To find the biaxial strain in the (010) plane at which SrCu2N2 (P2/m) attains a strain normal to the plane of 0.4 %, within 0.1 %, we performed a series of PBEsol calculations with VASP 6.6.1. Since runs are possible only at -1.5, -0.75, +0.75 and +1.5 %, the answer is restricted to these values.

The search started from +0.75 %, which gives a value of -0.4 %. It is known that a crystal that is stretched in a plane usually gets thinner across it. As the current result was too low, this pointed to -0.75 % as the next setting, and the run there gave 0.4 %. This is close enough to the target of 0.4 % to fall within the tolerance, which ended the search.